The mean nearest-neighbour distance of Ta3NbO10 (Amm2) should reach 1.868 Å, within 0.001 Å. The biaxial strain in the (001) plane needed for this is found by PBEsol calculations in VASP 6.6.1. Calculations are available only at -1.6, -0.8, 0, +0.8 and +1.6 %.

At 0 %, the first run yields 1.870 Å.

The value so far is too high. Since stretching a crystal usually moves its atoms apart, the next setting is -0.8 %, which gives 1.868 Å. This is within tolerance of the target, 1.868 Å, and the search ends after two runs.